**A wanted mean nearest-neighbour distance sought among crystals that contain titanium**

A mean nearest-neighbour distance of 2.4100 Å, to within 0.0200 Å, is the aim of a search among 11 crystals that contain titanium. Candidates are calculated one at a time with rMS-RPBEl in VASP 6.6.1.

Each candidate is listed below with its mean atomic mass, known in advance.

| candidate | structure | mean atomic mass (u) |
|---|---|---|
| Ti3Co4Pt | R-3m | 71.80 |
| Ti2VC3 | Immm | 30.45 |
| Ba2TiTaO6 | Fm-3m | 59.95 |
| Zr2HfTiS8 | C222 | 55.44 |
| TiIrWMo | F-43m | 129.97 |
| ZrTi2C3 | Immm | 37.17 |
| Zr2HfTiS4O4 | C2 | 50.09 |
| TiSi2 | I4/mmm | 34.68 |
| Ti2C | Fd-3m | 35.91 |
| Ti3Co4Cu | R-3m | 55.36 |
| TiAlAg2 | P4/mmm | 72.65 |

Among crystals that contain titanium, a larger mean nearest-neighbour distance is mostly seen where the mean atomic mass is higher, according to earlier results. This guides the selection.

A mean nearest-neighbour distance of 2.2021 Å is obtained for the first candidate, ZrTi2C3. The value lies below the target. The next candidate, Ba2TiTaO6, has a higher mean atomic mass (59.95 u) and yields 2.2031 Å. This is too low, so a crystal with a higher mean atomic mass is taken next: TiAlAg2, with 72.65 u. It gives 2.7636 Å. With a straight line through the last two results, the target is placed at a mean atomic mass of about 64.64 u. Of the candidates left, Ti3Co4Pt is nearest, at 71.80 u, and the result is 2.4189 Å. The crystal sought is thus found after four runs.